The target is a formation energy of -2.889 eV/atom, with a tolerance of 0.100 eV/atom. We compute candidates from 14 crystals that contain lanthanum one after the other, using PBE in VASP. Before the search starts, we list the mean nearest-neighbour distance of each candidate from earlier calculations.

```
candidate	mean nearest-neighbour distance (Å)
LaTiAl2O6 (P4/mmm)	1.99
LaScTa2O8 (I-4)	1.97
LaZrNO2 (Pmma)	2.16
LaRu2P2 (I4/mmm)	2.52
LaMnCo (Imma)	2.72
LaSc2N3 (P-3m1)	2.36
KLaMgWO6 (F-43m)	2.12
LaTaPb2O6 (R-3)	2.18
La5Sn3 (P6_3/mcm)	3.31
La2WO6 (R-3)	2.03
KLaZrHfO6 (I-4)	2.20
LaInPdO4 (I4mm)	2.17
LaYRu4Sb4 (C2/m)	2.75
La3YN4 (Pm-3m)	2.61
```

Earlier results indicate that, among crystals that contain lanthanum, the formation energy is mostly higher when the mean nearest-neighbour distance is larger. We let this guide the search.

1. For La3YN4, the first candidate, we obtain a formation energy of -1.366 eV/atom.
2. Too high. Next comes La2WO6, with a smaller mean nearest-neighbour distance of 2.03 Å. We obtain -2.928 eV/atom.

For La2WO6 the value is -2.928 eV/atom, close enough to -2.889 eV/atom. The search takes two runs.